The goal is to find the biaxial strain in the (0001) plane at which the strain normal to the plane of Ga3InSbN3 (P3m1) comes to 0.8 %, give or take 0.1 %. The tool for this is rev-vdW-DF2, run in VASP 6.6.1. The calculations could be run only at -2, -1, +1 and +2 %.

The first run, at -1 %, gives 0.4 %. The value stands too low at this point. Because a crystal that is stretched in a plane usually gets thinner across it, the right move is clear. The search goes to -2 %. There it finds 0.8 %. It lies within the tolerance of the target. No further run is needed.